Which of 12 crystals that contain silver has a density of states near the Fermi level of 1.046 states/eV per atom, within 0.030 states/eV per atom? The density of states near the Fermi level is calculated for one candidate at a time with PBE+D4 in CP2K 2026.2. Before the search begins, the mean nearest-neighbour distance of each candidate is taken from earlier calculations and listed in the table that follows.

```
candidate,mean nearest-neighbour distance (Å)
CdAg2 (I4/mmm),2.8552
Cs2KAgF6 (Fm-3m),2.4017
AlAg (C2/m),2.7495
ZnAg (R-3m),2.7662
SrAg4SbAs (R3m),2.8211
Al4Ag (I4/mmm),2.8112
Cs2RbAgF6 (Fm-3m),2.4238
AgSe (zinc blende),2.5536
Al2CuAg (Pmm2),2.6485
AgSe3 (P4/mmm),2.6232
LiAgCl3 (R3c),2.5122
CaAlAgAs2 (Pmmm),2.6944
```

Earlier results for crystals that contain silver show that those with a larger mean nearest-neighbour distance mostly have a lower density of states near the Fermi level. The next candidate is chosen with this in mind.

Starting with ZnAg, the calculated density of states near the Fermi level is 0.268 states/eV per atom. Since the value is too low, a candidate with a smaller mean nearest-neighbour distance is chosen next. This is Cs2RbAgF6, whose mean nearest-neighbour distance is 2.4238 Å, and its result is 1.007 states/eV per atom. The last two results, joined by a straight line, meet the target at a mean nearest-neighbour distance of about 2.4057 Å. Of the remaining crystals, Cs2KAgF6 (2.4017 Å) is closest. It gives 1.049 states/eV per atom. With this result inside the tolerance, the crystal is identified, and the workflow stops after three runs.